At which share of In replaced by Al does the shear modulus of InAs (zinc blende) come to 32 GPa, within 1 GPa? I settle this with PBE calculations in GPAW. I can run the calculations only at the following settings: 25, 50, 75 and 100 %.

At 25 %, the first calculation yields 27 GPa. 75 % is my second choice: the first run sat at one end of the available settings and returned a value that was too low, so the remaining options all lie on one side. The run with 75 % gives 36 GPa. From a straight line through the last two results, I expect the target near 53 %. At 50 %, the nearest setting I can use, the result is 32 GPa. This is within the tolerance, so I stop here.